Finding the thickness of a film with (10-10) faces that gives LiC6 (P6/mmm) the surface energy we want

Which thickness of a film with (10-10) faces gives LiC6 (P6/mmm) a surface energy of 4.087 J/m², to within 0.001 J/m²? We find out by calculating with PBEsol in Quantum ESPRESSO. The runs are limited to 3.7, 7.5, 11.2 and 14.9 Å, and nothing in between.

At 11.2 Å, our first calculation gives 4.085 J/m². We need a higher value but can't tell the direction from one run, so we check 3.7 Å. It gives 3.874 J/m².

That step goes the wrong way, so we cross over to 14.9 Å, on the other side, and get 4.088 J/m². That is within the tolerance, so we stop here after three runs.